# Finding the share of Ta replaced by V that gives TaC (rock salt) the wanted density

The question is at which share of Ta replaced by V the density of TaC (rock salt) reaches 8.623 g/cm³, within 0.400 g/cm³. I answer it with PBEsol calculations in the unnamed plane-wave code. Only the following settings can be run: 0, 25, 50, 75 and 100 %.

Starting point: 0 %, with a result of 14.636 g/cm³. The first run was at the end of the setting range, and its value was too high. With only one direction left, I moved to 25 %, which gave 12.677 g/cm³.

A straight line through the last two runs reaches the target at about 77 %. The nearest available setting is 75 %, which gives 8.425 g/cm³. This is close enough to the target of 8.623 g/cm³, and the search ends after three runs.